Among 12 crystals of four elements, which one reaches an elastic constant C33 of 265 GPa, within 20 GPa? Calculations with SevenNet-l3i5+D3(BJ) in SevenNet go through them one at a time. Earlier calculations already give the formation energy of each candidate:

| candidate | formation energy (eV/atom) |
|---|---|
| HfZn2SnO6 (R3) | −2.148 |
| RbNaHI (P4mm) | −0.849 |
| BaMgTeSe (R3m) | −1.447 |
| BiSbTeSe2 (R-3m) | −0.266 |
| Ti2SiGeO8 (I-4m2) | −2.542 |
| Cd3Hg3Se5S (P3m1) | −0.373 |
| Ga3In2SbAs4 (R3m) | −0.175 |
| CeZrS2O2 (R3m) | −2.522 |
| AlGa2InO6 (P-3m1) | −2.047 |
| Mg2TiGeO6 (R3) | −2.602 |
| Cs2SnI3Cl3 (R3m) | −1.443 |
| HfSi2SnO8 (I-4m2) | −2.710 |

For crystals of four elements, earlier data suggest the formation energy and the elastic constant C33 mostly move in opposite directions: a higher formation energy usually means a lower elastic constant C33. This steers the search. We start with HfZn2SnO6. Its elastic constant C33 comes out at 229 GPa. The result is below the target. Moving to a lower formation energy, we try CeZrS2O2 (−2.522 eV/atom), which gives 50 GPa. Contrary to the rule of thumb, CeZrS2O2 moved the result away from the target. Other factors besides formation energy are at work, so the search continues. Since the value falls short, we turn to Mg2TiGeO6, with a lower formation energy of −2.602 eV/atom. The result is 267 GPa. This is the crystal we were looking for, found after three runs.